# Tuning Cs2SnPbCl6 (P4/mmm) to a target minimum direct gap by way of the biaxial strain in the (001) plane

This search looks for the biaxial strain in the (001) plane that brings the minimum direct gap of Cs2SnPbCl6 (P4/mmm) to 0.76 eV, within 0.02 eV, using PBEsol in VASP 6.6.1. Possible settings: -2, -1, 0, +1 and +2 % only.

At 0 % the result is 1.06 eV. Too high. With one point the direction is unknown, so the next run is at -1 %, giving 0.94 eV.

A linear estimate from the last two runs points to about -2.5 %. The closest available setting, -2 %, gives 0.76 eV. Target reached within the tolerance after three runs, so no further runs are needed.